At what share of Sn replaced by Sb does the lattice parameter c of SnO (P4/nmm) reach 4.64 Å, to within 0.01 Å? In this example we answer that question with rev-vdW-DF2 calculations in VASP. We are limited to a fixed set of settings here, namely 0, 6.25, 12.5 and 25 %, so no other values can be chosen.

We begin at 0 %, which gives 4.85 Å.

Our first run sat at one end of the range of settings, and the value it gave was too high. The only way forward is towards the other end, so we try 12.5 % next and obtain 4.70 Å.

The last step went the right way but not far enough, so we go further, to 25 %. This gives 4.64 Å.

This is near enough to 4.64 Å, so we stop after three runs.